Among 9 crystals that contain phosphorus, the one with an effective hole mass of 0.12 mₑ, within 0.03 mₑ, is sought. The effective hole mass is calculated with PBEsol in VASP 6.6.1 for one candidate at a time.

For each candidate, the band gap obtained in earlier calculations is shown below.

| candidate | band gap (eV) |
|---|---|
| GaIn5As2P4 (P1) | 0.378 |
| InB4Sb4P (I-4) | 0.679 |
| Cs3P2Cl9 (P-3m1) | 1.951 |
| ScAlP2 (P-4m2) | 0.904 |
| Al5As4P (I-4m2) | 1.315 |
| LiZnPO4 (I-4) | 4.185 |
| Al4GaInAs2P4 (C2) | 1.326 |
| AlB3P2N2 (R3m) | 0.606 |
| Ga3CuP2Se2 (P-4m2) | 0.450 |

Earlier results for crystals that contain phosphorus show that those with a larger band gap mostly have a larger effective hole mass. This is used to guide the choice of candidates. As the first candidate, Ga3CuP2Se2 is calculated, and its effective hole mass comes out as 0.19 mₑ. This result is above the target, so a crystal with a smaller band gap is taken next: GaIn5As2P4, whose band gap is 0.378 eV. It gives 0.10 mₑ. The search ends here, since this crystal reaches the target of 0.12 mₑ within the tolerance after two runs.